**Pressure needed for a chosen lattice parameter c in CuGeO2 (P4/nmm)**

The aim here is to find the pressure at which CuGeO2 (P4/nmm) has a lattice parameter c of 7.870 Å, give or take 0.020 Å. Each run uses PBE in GPAW. For this, the options are 0, 2.5, 5 and 7.5 GPa, with nothing outside that list.

Run one is at 2.5 GPa and comes out at 7.989 Å. 5 GPa comes next, because the value is too high and pressure usually shortens the lattice parameters. This run gives 7.866 Å.

This result is within tolerance, and the search is done. An interpolation between the runs puts the exact value of 7.870 Å at about 4.92 GPa.